The task is to find a crystal with a degree of spin polarisation near the Fermi level of 15.69 %, within 3.00 %, among 10 crystals with the Heusler structure. Calculations run one by one with WC in GPAW.

Each candidate's mean atomic mass is known in advance:

```
candidate	mean atomic mass (u)
CrAlFe2	48
MnNi2Sb	74
MnFe2Si	49
MnNi2Sn	73
MnGaPd2	84
MnInNi2	72
VFe2Si	48
TiAlFe2	47
AlFe2Mo	59
MnGaPt2	129
```

For crystals with the Heusler structure, earlier results link mean atomic mass and degree of spin polarisation near the Fermi level. A higher mean atomic mass mostly means a lower degree of spin polarisation near the Fermi level. The next candidate is chosen on that basis. The first candidate is TiAlFe2. Its degree of spin polarisation near the Fermi level comes out as 74.70 %. The value is too high, so the search moves to a higher mean atomic mass. MnGaPd2 has 84 u, and its result is 19.69 %. Too high. So the next pick has a higher mean atomic mass. MnGaPt2, with 129 u, gives 17.44 %. This crystal fits. The search is complete after three runs.